# Finding the biaxial strain in the (11-20) plane that gives ZnCd2Se3 (P3m1) the wanted density

The task here is to find the biaxial strain in the (11-20) plane at which ZnCd2Se3 (P3m1) has a density of 5.563 g/cm³, allowing 0.008 g/cm³ either way. The calculations use PBEsol in VASP. The settings at which I am able to carry out runs are -1.5, -0.75, 0, +0.75 and +1.5 %.

My first run is at +1.5 %. The result is 5.479 g/cm³. My result is too low at this point. Since stretching a crystal usually lowers its density, the next setting should be +0.75 %. It gives 5.519 g/cm³. A linear estimate based on the last two runs gives about -0.07 %. Since 0 % is the nearest setting available, I run it and find 5.558 g/cm³. That meets the tolerance, and the search is complete.